# Picking a crystal by its mean nearest-neighbour distance from crystals that contain scandium

Among 12 crystals that contain scandium, which one has a mean nearest-neighbour distance of 2.50 Å, within 0.04 Å? I find out with LDA calculations in GPAW 26.7.0, one crystal at a time. The mean atomic mass is known for all candidates. The table below shows it.

| candidate | structure | mean atomic mass (u) |
|---|---|---|
| ScSbTeSe2 | R3m | 90.5 |
| YScO3 | R-3 | 36.4 |
| YScGa10Co2 | Pmmm | 67.8 |
| LuScGaAu | F-43m | 121.7 |
| Sc3PbB | Pm-3m | 70.6 |
| YScB4 | Pmmm | 29.5 |
| YSc2InN4 | P4mm | 43.7 |
| ScNbSiGeO8 | I-4m2 | 30.5 |
| Y3ScPt4Sb4 | P-43m | 131.6 |
| La2LuScO6 | P-6m2 | 59.4 |
| ScB2C2 | P4/mbm | 18.1 |
| Sc3Al4Ni | Im-3m | 37.7 |

For crystals that contain scandium, a higher mean atomic mass has mostly gone with a larger mean nearest-neighbour distance in earlier results, and this guides my choice. My first calculation is for YSc2InN4, which gives 2.20 Å. Too low. The next candidate should have a higher mean atomic mass, so I pick Sc3PbB (70.6 u), which gives 2.48 Å. This is the crystal I was after, which ends the search.